One of 11 crystals that contain molybdenum is to be identified whose maximum zone-centre phonon frequency without LO shift comes to 368.8 cm⁻¹, within 20.0 cm⁻¹. The candidates are calculated in turn with PET-MAD-S 1.6 in UPET.

The mean nearest-neighbour distance of each candidate is known from earlier calculations and is listed in the following table.

| candidate | structure | mean nearest-neighbour distance (Å) |
|---|---|---|
| WMo2N3 | P6_3/mmc | 2.17 |
| MoSn2 | P6_222 | 2.88 |
| Re3MoO12 | P4/mmm | 1.87 |
| Ta2Mo2Si7Ge | P4mm | 2.60 |
| Cu2RuMo | P4/mmm | 2.58 |
| W6Mo | C2/m | 2.74 |
| WMoC | P2_12_12 | 2.10 |
| CsLiMoSe4 | F-43m | 2.64 |
| AgPtW3Mo3 | Pmmm | 2.79 |
| Zr3Mo3C2N4 | P-3m1 | 2.26 |
| TiMoC | P31m | 2.11 |

Within crystals that contain molybdenum, those with a larger mean nearest-neighbour distance have in earlier results mostly shown a lower maximum zone-centre phonon frequency without LO shift. The next candidate is chosen with this in mind.

For Re3MoO12, the first candidate, the calculation gives 1048.5 cm⁻¹. Since the value is too high, the search moves to a larger mean nearest-neighbour distance and takes AgPtW3Mo3 (2.79 Å), which yields 220.3 cm⁻¹. By a linear estimate, the target corresponds to a mean nearest-neighbour distance of about 2.63 Å. The candidate nearest to this, CsLiMoSe4 at 2.64 Å, yields 370.9 cm⁻¹. With this result the search among the crystals is complete, after three runs.